Calculations with LDA in Quantum ESPRESSO are used to find the pressure at which LaScAl2O6 (P4/mmm) has a minimum direct gap of 2.564 eV, to within 0.007 eV. Prior to these calculations, the structures had been relaxed with PBE. No settings other than 0, 5, 10 and 20 GPa were considered in the runs.

The first calculation, at 0 GPa, results in 2.434 eV. The first run was made at the extreme setting and gave a value that is too low, so only settings on one side remain. The next run, at 10 GPa, gives 2.508 eV. A linear estimate from the last two runs places the target at about 17.6 GPa, so the nearest available setting, 20 GPa, is used. It gives 2.567 eV. The target of 2.564 eV is met within the tolerance, and the search is stopped.